The goal is an elastic constant C33 of 223 GPa, within 10 GPa, found among 12 crystals of space group I4/m. The elastic constant C33 of each candidate is calculated in turn with PET-OMAD-S in UPET. Here is the mean nearest-neighbour distance of each candidate, from earlier calculations.

```
candidate  mean nearest-neighbour distance (Å)
Ba2CaReS6                               2.5388
B2Te5                                   2.3890
Y4HfN5                                  2.3216
Ba2CaWO6                                2.1337
Tl2TeS4                                 2.5905
Sr2MgWS6                                2.5054
Nb4CN4                                  2.1093
Cs5Br4Cl                                3.5151
CdPb4Te5                                3.0902
Ba2CaMoO6                               2.1273
Mg5TeS4                                 2.5404
YIn4N5                                  2.2825
```

Among crystals of space group I4/m, a larger mean nearest-neighbour distance has mostly gone with a lower elastic constant C33 in earlier results. That guides the choice here. Candidate one is Tl2TeS4, which gives 34 GPa. Since the result is too low, we turn to Ba2CaMoO6, which has a smaller mean nearest-neighbour distance (2.1273 Å). It gives 222 GPa. This is the one. No further candidates are needed.